Calculations with PBE in CP2K 2026.2 search 9 crystals that contain sodium for a band gap of 1.67 eV, within 0.09 eV. One candidate is calculated at a time. For each candidate, the formation energy was calculated earlier. These values appear below.

```
candidate   structure  formation energy (eV/atom)
KNaPb7           P3m1                       -0.06
Na2ZnGeO4        C2/m                       -1.57
NaLaHfTiO6      F-43m                       -3.10
Na6TeC           Pmmm                        0.26
Na2CuBr2Cl       P3m1                       -1.17
Na2NiCl4         Pbam                       -1.35
Na3P         P6_3/mmc                       -0.34
Na4NbSbAs4       I222                       -0.33
Na4LiF5        I4/mmm                       -2.72
```

The search was guided by earlier results for crystals that contain sodium. In these, the band gap is mostly smaller where the formation energy is higher.

1. The search begins with Na6TeC, which gives 0.00 eV.
2. The result is below the target. So the next candidate has a lower formation energy: Na2CuBr2Cl, at -1.17 eV/atom. It gives 1.08 eV.
3. By a linear estimate, the target lies at a formation energy of about -1.95 eV/atom. The nearest candidate left is Na2ZnGeO4 (-1.57 eV/atom). It gives 1.70 eV.

This is the crystal that was looked for. No further crystals were checked.